**Identification of a crystal with a specified longitudinal speed of sound among crystals that contain strontium**

The aim is to identify which of 10 crystals that contain strontium has a longitudinal speed of sound of 3.048 km/s, within 0.100 km/s. The longitudinal speed of sound is calculated for one candidate at a time with MACE-MPA-0 in MACE 0.3.16. Values of volume per atom from earlier calculations are given for all candidates in the following table.

| candidate | structure | volume per atom (Å³) |
|---|---|---|
| Sr2HfGeO6 | Fm-3m | 12.61 |
| Sr2ScNbO6 | P4/mmm | 13.82 |
| Sr3Sb4 | Fdd2 | 35.09 |
| Sr2CaSe3 | P-3m1 | 29.68 |
| BaSrZrTiO6 | Pmmm | 13.86 |
| SrAg4P2 | R-3m | 20.16 |
| Sr3SiO | Imma | 25.58 |
| BaSrRu2O6 | P4/mmm | 13.00 |
| Sr3Nb2SnO9 | P4/mmm | 13.75 |
| Sr2TiBiO6 | P4/mmm | 14.44 |

In earlier results for crystals that contain strontium, the volume per atom and the longitudinal speed of sound mostly move in opposite directions: a larger volume per atom goes with a lower longitudinal speed of sound. This trend is used in selecting the next candidate.

The search begins with Sr3SiO, giving 4.823 km/s.

To bring the value down, the search moved to a larger volume per atom: Sr3Sb4, with 35.09 Å³, gave 3.068 km/s.

This crystal reproduces 3.048 km/s within the tolerance and is therefore the one that was looked for.